### Search over biaxial strain in the (10-10) plane for a target volume per atom in InAgPCl (P3m1)

The aim is to find the biaxial strain in the (10-10) plane that brings the volume per atom of InAgPCl (P3m1) to 30.24 Å³, within 0.08 Å³. We answer this with revPBE in SIESTA 5.4.2. The available settings are limited to 0, +1.5, +3 and +4.5 %.

A first run at 0 % gives a value of 28.61 Å³.
So far the result is too low. From physics, stretching a crystal usually gives it more volume. This points to +3 %, and the run gives 29.68 Å³.
A straight line through the last two runs reaches the target at about +4.6 %. The nearest available setting is +4.5 %, which gives 30.28 Å³.
The result meets the target of 30.24 Å³ within the tolerance, so the search stops after three runs.